# Worked example: choosing among crystals of space group Immm that contain nitrogen by lattice parameter b

The task is to pick from 12 crystals of space group Immm that contain nitrogen the one whose lattice parameter b comes within 0.020 Å of 4.394 Å. Calculations with PET-OMat-S+D3(BJ) in UPET 0.3.1 are run for one candidate at a time.

The table below gives the mean atomic mass of each candidate, which is known in advance.

<table>
<tr><th>candidate</th><th>mean atomic mass (u)</th></tr>
<tr><td>Lu2In3N5</td><td>76.4</td></tr>
<tr><td>Al2GaN3</td><td>27.6</td></tr>
<tr><td>Sc4AlN5</td><td>27.7</td></tr>
<tr><td>Sc2AlN3</td><td>26.5</td></tr>
<tr><td>Sc3Al2N5</td><td>25.9</td></tr>
<tr><td>Al2InN3</td><td>35.1</td></tr>
<tr><td>Y2InN3</td><td>55.8</td></tr>
<tr><td>Sc2GaN3</td><td>33.6</td></tr>
<tr><td>GaIn2N3</td><td>56.9</td></tr>
<tr><td>Sc2InN3</td><td>41.1</td></tr>
<tr><td>Sc4InN5</td><td>36.5</td></tr>
<tr><td>Sc3In2N5</td><td>43.5</td></tr>
</table>

For crystals of space group Immm that contain nitrogen, earlier results indicate that mean atomic mass and lattice parameter b mostly rise together: those with a higher mean atomic mass tend to have a larger lattice parameter b. We let this steer the search.

1. First we calculate Sc2GaN3 and obtain a lattice parameter b of 4.477 Å.
2. We are above the target and therefore move to a lower mean atomic mass. For Sc2AlN3, at 26.5 u, we find 4.424 Å.
3. The value lies above the target, so the next candidate should have a lower mean atomic mass. We take Sc3Al2N5, with 25.9 u, and obtain 4.392 Å.

The result meets the condition, so this is the crystal sought, found after three runs.